# Finding the biaxial strain in the (001) plane that gives LaH2 (fluorite) a target mean nearest-neighbour distance

The question is which biaxial strain in the (001) plane gives LaH2 (fluorite) a mean nearest-neighbour distance of 2.4560 Å, within 0.0008 Å. Runs at several settings with r2SCAN in the unnamed code answer it. For reference, the available settings are -1, -0.5, 0, +0.5 and +1 %, and no others.

At 0 %, the first calculation yields 2.4534 Å. It is known that stretching a crystal usually moves its atoms apart. With the current value too low, the next setting to try is +0.5 %, which yields 2.4574 Å. The search stops here with no setting found. The target of 2.4560 Å falls between the results for the neighbouring settings 0 % and +0.5 %, but both miss the tolerance. The closest result is 2.4574 Å, for +0.5 %. Between them, a straight line reaches the target at about +0.33 %.